The aim is to find the strain along [0001] under uniaxial stress at which SiGe3 (P-3m1) has a volume per atom of 23.228 Å³, to within 0.020 Å³. Calculations were performed with PBE using GPAW. Results exist for the settings -0.8, 0, +0.8 and +1.6 % only. Intermediate settings were not computed.

At 0 %, the initial calculation yields 22.954 Å³. As stretching a crystal usually gives it more volume, and the value obtained so far was too low, the search continued with +0.8 %. The result was 23.089 Å³. On a straight line through the last two results, the target lies at approximately +1.62 %. At +1.6 %, the closest available setting, the value is 23.228 Å³. This is within the tolerance, and the search ends here.

A complete list of the runs described above follows, arranged in the order of execution.

| strain (%) | volume per atom (Å³) |
|---|---|
| 0 | 22.954 |
| 0.8 | 23.089 |
| 1.6 | 23.228 |